One candidate at a time, LDA calculations in Quantum ESPRESSO give the band gap of 10 crystals that contain nitrogen, until one reaches 0.17 eV within 0.04 eV. Before the calculations, each structure was relaxed with PBE. The table lists the known mean atomic mass of every candidate.

| candidate | mean atomic mass (u) |
|---|---|
| Hf4C2N (I-4m2) | 107.43 |
| Na4NCl (P-6m2) | 23.57 |
| Si2GeSn3N8 (Pm) | 42.64 |
| Al3In2BN6 (P3m1) | 33.79 |
| YSc2Al3N6 (C2/m) | 28.65 |
| Al3PN2 (Cmc2_1) | 23.32 |
| LaIn2N3 (P-3m1) | 68.43 |
| HfTiN2 (C2/m) | 63.59 |
| Nb4CN4 (I4/m) | 48.85 |
| ZrHf5N6 (P-3m1) | 88.98 |

For crystals that contain nitrogen, earlier results show that a higher mean atomic mass mostly goes with a smaller band gap, and the choice of candidates follows this.

1. The search begins with ZrHf5N6, at 0.00 eV.
2. The value is below the target. A candidate with a lower mean atomic mass, LaIn2N3 at 68.43 u, gives 0.18 eV.

This crystal satisfies the target within tolerance and is the one sought.